For 11 crystals of three elements, the question is which one has a Young's modulus of 44.5 GPa within 5.0 GPa. Runs use GFN1-xTB with tblite, one crystal at a time. The following values of mean nearest-neighbour distance come from earlier calculations on the candidates.

| candidate | mean nearest-neighbour distance (Å) |
|---|---|
| ZnPb4Se5 (I4/mmm) | 2.90 |
| B5P3N2 (Imm2) | 1.73 |
| Ge5Sn4Pb (R3m) | 2.60 |
| Si4Ge5Pb (I-4m2) | 2.50 |
| Cu3BrCl2 (Immm) | 2.54 |
| Al6As5P (Pm) | 2.40 |
| SiGe2Sn3 (Cm) | 2.53 |
| ZnPb6Se7 (R-3m) | 2.92 |
| B6PN5 (P-62m) | 1.50 |
| AlGa5As6 (P3m1) | 2.48 |
| AlGa4As5 (Cm) | 2.47 |

Earlier results for crystals of three elements show that those with a larger mean nearest-neighbour distance mostly have a lower Young's modulus. This trend guides the choice of candidates, and it applies only to crystals of three elements.

1. First candidate: SiGe2Sn3, giving 57.6 GPa.
2. Above target, so a larger mean nearest-neighbour distance is needed. Ge5Sn4Pb, at 2.60 Å, gives 51.1 GPa.
3. Too high: the search moves to a larger mean nearest-neighbour distance, choosing ZnPb4Se5 (2.90 Å). The result is 78.9 GPa.
4. ZnPb4Se5 does not follow the rule of thumb, and the mean nearest-neighbour distance evidently is not all that matters. The search goes on. The next candidate, ZnPb6Se7, has a larger mean nearest-neighbour distance of 2.92 Å and gives 43.2 GPa.

The search stops here, since this crystal meets the target. Total: four runs.